# Finding the biaxial strain in the (0001) plane that gives Zr3Te2S (R32) a target mean nearest-neighbour distance

At what biaxial strain in the (0001) plane does the mean nearest-neighbour distance of Zr3Te2S (R32) come to 2.8177 Å, within 0.0006 Å? To find out, we ran PBE calculations in GPAW 26.7.0 at several settings. The calculations can only be carried out at -0.8, 0, +0.8 and +1.6 %, so the answer has to come from among these settings.

A first run at 0 % comes out at 2.8097 Å. Our current value is too low. Physics points the way here: stretching a crystal usually moves its atoms apart. Following that, we moved to +1.6 % and obtained 2.8175 Å. This lies within the tolerance of the target, so the search ends here, after two runs.